Data on AlB5N6 (P3m1): transverse strain versus strain along [1-100] under uniaxial stress

This section follows a search for the strain along [1-100] under uniaxial stress that brings the transverse strain of AlB5N6 (P3m1) to -0.17 %, with a tolerance of 0.02 %, based on PBE runs in VASP 6.6.1. Runs are available at -2, -1, +1 and +2 % and at no other settings, which means the setting in question can only be one of these.

The first run, at +1 %, gives -0.12 %. It is known that a crystal that is stretched in one direction usually shrinks across it. With the current value too high, this pointed the search toward +2 %, and the run there gave -0.24 %. No available setting met the tolerance. The target -0.17 % lies between the results for +1 % and +2 %, which are neighbours among the settings, but neither came close enough. The nearer of the two is +1 %, at -0.12 %, and a straight line between the two results reaches the target at about +1.4 %.